The question here is at which biaxial strain in the (001) plane the band gap of ZnBe5O6 (Cm) reaches 4.01 eV, within 0.01 eV. I answered it with PBE calculations in VASP 6.6.1. I should say that runs are possible at -1, 0, +1 and +2 % and at nothing in between.

I started at 0 %, which gave 4.05 eV.

This is above the target, but a single run doesn't show which way to move. A second run at −1 % gave 4.08 eV.

Going by a straight line through the last two points, the target should be reached near +1.3 %. The nearest available setting, +1 %, gave 4.01 eV.

That meets the target within the tolerance, so there was no need to go further. In all, the search used three runs.